The target is a bulk modulus of 51 GPa, within 2 GPa, among 9 crystals of three elements. Each candidate is calculated in turn with PBE+D4, using CP2K 2026.2. The table lists the mean nearest-neighbour distance for each candidate, known from earlier calculations.

| candidate | structure | mean nearest-neighbour distance (Å) |
|---|---|---|
| K3SbTe4 | I-43m | 3.043 |
| Cd4Se3S | P-43m | 2.602 |
| CaCdBr4 | P2/m | 2.827 |
| Mg2PCl | P-6m2 | 2.608 |
| Ga2TeSe | P-6m2 | 2.512 |
| CaCdI4 | P2/m | 3.041 |
| La2Se2S | P-6m2 | 2.901 |
| In3AsP2 | Imm2 | 2.572 |
| Al2SbP | P-4m2 | 2.467 |

Earlier results for crystals of three elements show that those with a larger mean nearest-neighbour distance mostly have a lower bulk modulus. This guides the choice among the candidates. Starting with K3SbTe4 gives 14 GPa. With the result too low, Mg2PCl is chosen for its smaller mean nearest-neighbour distance of 2.608 Å. It returns 48 GPa. The last two points, taken on a straight line, suggest a mean nearest-neighbour distance of about 2.570 Å. The best remaining match is In3AsP2, with 2.572 Å, and its result is 61 GPa. A straight line through the last two results puts the target at a mean nearest-neighbour distance of about 2.600 Å. Of the remaining candidates, Cd4Se3S comes nearest (2.602 Å) and gives 51 GPa. Here the crystal that was looked for is found, and no further candidates are needed.